## Search for a target mean nearest-neighbour distance among crystals that contain cobalt

The question is which of 12 crystals that contain cobalt has a mean nearest-neighbour distance of 2.53 Å, within 0.01 Å. The mean nearest-neighbour distance is calculated for one candidate at a time with PBEsol in the unnamed plane-wave code. The table below gives the known mean atomic mass of every candidate.

```json
[
  {"candidate": "Co2SiGe", "structure": "P2_1/m", "mean atomic mass (u)": 55},
  {"candidate": "CoGe2", "structure": "I4/mcm", "mean atomic mass (u)": 68},
  {"candidate": "BaCo2Ge2", "structure": "I4/mmm", "mean atomic mass (u)": 80},
  {"candidate": "MgCo6Ge6", "structure": "P6/mmm", "mean atomic mass (u)": 63},
  {"candidate": "Fe2Co3Ni", "structure": "Pmm2", "mean atomic mass (u)": 58},
  {"candidate": "CoPtSiGe", "structure": "P2_1/m", "mean atomic mass (u)": 89},
  {"candidate": "CoRuSiGe", "structure": "P2_1", "mean atomic mass (u)": 65},
  {"candidate": "Co3Mo3Si2Sn2", "structure": "Pm", "mean atomic mass (u)": 76},
  {"candidate": "Al3Co3Ni2", "structure": "P4mm", "mean atomic mass (u)": 47},
  {"candidate": "Fe9CoPt2", "structure": "P2/m", "mean atomic mass (u)": 79},
  {"candidate": "CoTe2", "structure": "Pnnm", "mean atomic mass (u)": 105},
  {"candidate": "Co3Ir2Si10", "structure": "C2/m", "mean atomic mass (u)": 56}
]
```

Earlier results show a trend for crystals that contain cobalt: those with a higher mean atomic mass mostly have a larger mean nearest-neighbour distance. Candidates are chosen with this in mind.

For Co3Mo3Si2Sn2, the first candidate, the result is 2.36 Å. As the value is too low, a candidate with a higher mean atomic mass is selected, namely CoTe2, with 105 u. Its result is 2.54 Å. This crystal is therefore the one sought, and the search ends here.